Question: which of 10 crystals that contain niobium has a density of states near the Fermi level of 0.428 states/eV per atom, within 0.030 states/eV per atom? The density of states near the Fermi level is calculated for one candidate at a time, with LDA in VASP.

The table below gives the mean nearest-neighbour distance of the candidates as found in earlier calculations.

```
candidate          mean nearest-neighbour distance (Å)
NbRe2 (CdI2 type)                                2.703
TaNb2W5 (I4/mmm)                                 2.752
Sr2NbWO6 (P4/m)                                  2.122
SrNbBiS6 (P312)                                  2.520
NbVGa6 (C2/m)                                    2.592
Hf5Nb3 (Pm)                                      2.782
NbGe2 (I4/mmm)                                   2.736
Ta2NbC3 (P-3m1)                                  2.208
Nb3Mo (Fm-3m)                                    2.777
NbCoRuMo (Pmmm)                                  2.649
```

Among crystals that contain niobium, a larger mean nearest-neighbour distance mostly goes with a higher density of states near the Fermi level, according to earlier results. The choice follows this. Run 1 is NbCoRuMo. Result: 1.039 states/eV per atom. Since the value is too high, a crystal with a smaller mean nearest-neighbour distance is chosen next. This is Ta2NbC3, with 2.208 Å, and it gives 0.315 states/eV per atom. To bring the value up, SrNbBiS6 is chosen (mean nearest-neighbour distance 2.520 Å, larger). Result: 0.438 states/eV per atom. This crystal fits the target, and the search ends after three runs.